Dependence of the mean nearest-neighbour distance of SiO2 (P6_3/mmc) on pressure

A target mean nearest-neighbour distance of 1.6144 Å for SiO2 (P6_3/mmc), within 0.0010 Å, is approached by varying the pressure, with each run computed using MACE-MPA-0 in MACE 0.3.16. No settings other than 0, 2, 4 and 6 GPa were available for the calculations.

At 2 GPa, a value of 1.6076 Å is obtained.

The value obtained so far was too low. Since pressure usually brings the atoms closer together, the search was moved to 0 GPa, where 1.6148 Å was obtained. This result is within the tolerance, so the search was concluded.